### Search over strain along [001] under uniaxial stress for a specified volume per atom of ZrSi2Ge4SnO16 (Cm)

At what strain along [001] under uniaxial stress does ZrSi2Ge4SnO16 (Cm) have a volume per atom of 9.965 Å³, within 0.006 Å³? This is determined by calculation, using SevenNet-0 in SevenNet 0.13.0. Runs are limited to -2.4, -1.6, -0.8 and 0 %, and no intermediate settings are available.

We began at 0 %, which gives 10.043 Å³.
Because stretching a crystal usually gives it more volume, a value that is too high points towards -1.6 %. That setting is run next and yields 9.968 Å³.
This is within tolerance of the target, so the search ends after two runs.